This search targets a transverse strain of 0.243 % (within 0.030 %) for AlN (wurtzite) by varying the strain along [0001] under uniaxial stress. All runs use PET-OMat-S in UPET. Calculations were feasible at -1.6, -0.8, +0.8 and +1.6 % and at no other setting.

I begin at +1.6 %, where I find -0.253 %. At this point my result was too low. It is known that a crystal that is stretched in one direction usually shrinks across it, so the next setting I chose was +0.8 %, and it yielded -0.127 %.

Following a straight line through the last two runs, the target should lie near -1.55 %. The nearest available setting, -1.6 %, gives 0.316 %. The runs at -1.6 % and +0.8 % enclose the target. A run at -0.8 % in between yields 0.150 %. The search ended without a match. Between the adjacent settings -1.6 % and -0.8 %, the result passes through 0.243 %, but neither run falls within the tolerance. Of the two, -1.6 % comes closest with 0.316 %. Interpolating linearly, I estimate that the target corresponds to about -1.25 %.